The question is which pressure brings the lattice parameter a of Ta2O5 (C2/c) to 12.7776 Å, within 0.0100 Å. Runs with PET-OMAD-S in UPET are used to find it. The calculations are available only at the following settings: 0, 3, 6 and 9 GPa.

Starting at 0 GPa, the calculation returns 12.8470 Å.

It is known that pressure usually shortens the lattice parameters. With the current value too high, this fixes the side on which the next setting lies. The run at 3 GPa gave 12.7738 Å.

This result lies within the tolerance, so the search ends here.

An interpolation between the runs places the exact value of 12.7776 Å at about 2.84 GPa.